This search asks which of 11 crystals that contain titanium has a density of 12.67 g/cm³ to within 0.40 g/cm³. Candidates are calculated one by one with PBE, using VASP.

The mean atomic mass is already known for every candidate and is listed below.

| candidate | structure | mean atomic mass (u) |
|---|---|---|
| TiB2 | Immm | 23 |
| TiC | zinc blende | 30 |
| HfTi2Si2 | P-3m1 | 66 |
| ZrTi3N4 | P-6m2 | 36 |
| TiSn5 | P4/mmm | 107 |
| TiGeSe4 | P6/mmm | 73 |
| Ti2Ru | cubic Laves | 66 |
| TiOs | NiAs type | 119 |
| TiW3C4 | P4/mmm | 81 |
| Mg2Ti3O3 | P-62m | 30 |
| Hf3Ti | Cu3Au type | 146 |

The choice is guided by a trend seen in earlier results for crystals that contain titanium: a higher mean atomic mass mostly means a higher density.

We start with Mg2Ti3O3, which gives 3.09 g/cm³. Too low, so we pick a higher mean atomic mass. For TiOs, with 119 u, we get 12.98 g/cm³. So this is the crystal that matches the target of 12.67 g/cm³, and the search ends.